I want the biaxial strain in the (001) plane at which the volume per atom of NiPd2SiGe2 (P-4m2) reaches 14.146 Å³, within 0.020 Å³. I calculate it with PBEsol in VASP 6.6.1. Only -3.6, -2.4, -1.2 and 0 % can be computed, so I stay with those.

Starting point 0 %. Result: 14.453 Å³. The value so far is too high. Since stretching a crystal usually gives it more volume, I moved to −1.2 %, which gave 14.293 Å³. The last two points, joined by a straight line, put the target near −2.3 %. Closest available: −2.4 %. It gives 14.147 Å³. This result is within the tolerance, so no further runs are needed.